Search among crystals that contain niobium for a specified shear modulus

The question is which of 10 crystals that contain niobium has a shear modulus of 37 GPa, within 7 GPa. Candidates were calculated one after another with PET-OMat-S using UPET.

For each candidate, the mean nearest-neighbour distance is known from previous calculations and is shown in the table below.

```json
[
  {"candidate": "Sc2Nb2AgAu", "structure": "P1", "mean nearest-neighbour distance (Å)": 2.879},
  {"candidate": "NbN", "structure": "WC type", "mean nearest-neighbour distance (Å)": 2.247},
  {"candidate": "Ta2NbCN2", "structure": "P-6m2", "mean nearest-neighbour distance (Å)": 2.246},
  {"candidate": "ZrNbSi2", "structure": "P2_1/m", "mean nearest-neighbour distance (Å)": 2.560},
  {"candidate": "NbCo6W", "structure": "P-6m2", "mean nearest-neighbour distance (Å)": 2.500},
  {"candidate": "TaNbRu2", "structure": "P2/m", "mean nearest-neighbour distance (Å)": 2.644},
  {"candidate": "NbGa2Ni9", "structure": "P4/mmm", "mean nearest-neighbour distance (Å)": 2.526},
  {"candidate": "Cs4NbBiCl12", "structure": "R-3m", "mean nearest-neighbour distance (Å)": 2.775},
  {"candidate": "TiNb2Si6", "structure": "C222", "mean nearest-neighbour distance (Å)": 2.573},
  {"candidate": "TiNbS4", "structure": "Cmmm", "mean nearest-neighbour distance (Å)": 2.407}
]
```

Among crystals that contain niobium, a larger mean nearest-neighbour distance has been found in earlier results to go mostly with a lower shear modulus, and the choice of candidates was guided accordingly. A value of 118 GPa was obtained for the first candidate, TiNb2Si6. The target having been exceeded, Sc2Nb2AgAu was chosen for its larger mean nearest-neighbour distance of 2.879 Å. Its calculation gave 33 GPa. The search was accordingly concluded, this crystal being the one that was looked for.